At which biaxial strain in its plane does the minimum direct gap of MoO3 (single layer) reach 3.07 eV, within 0.02 eV? This section answers the question with revTPSS calculations in VASP 6.6.1. Calculations are available only at -1.2, 0, +1.2 and +2.4 %.

The first run, at 0 %, gives 2.90 eV. The value falls short of the target, but one run alone does not reveal the direction to go. A second run at −1.2 % gives 2.71 eV. A straight line through the last two runs reaches the target at about +1.1 %. The nearest available setting is +1.2 %, which gives 3.06 eV. The value falls within the tolerance, which ends the search after three runs.